On the share of O replaced by S required for a chosen lattice parameter c in ZnO (wurtzite)

Using MACE at the MACE-MPA-0 level, we search for the share of O replaced by S at which ZnO (wurtzite) attains a lattice parameter c of 5.5284 Å, to within 0.0500 Å. Runs are available exclusively at 0, 25, 50, 75 and 100 %, and no intermediate settings were examined.

A first run is performed at 0 % and gives 5.3187 Å. Because the first run, performed at the limiting setting, fell short of the target, the search is confined to one side, and 50 % is evaluated next, yielding 5.7988 Å. A straight line through the last two runs reaches the target at approximately 22 %. The nearest available setting, 25 %, gives 5.5536 Å. Agreement with 5.5284 Å is thus achieved within the tolerance, concluding the search after three runs.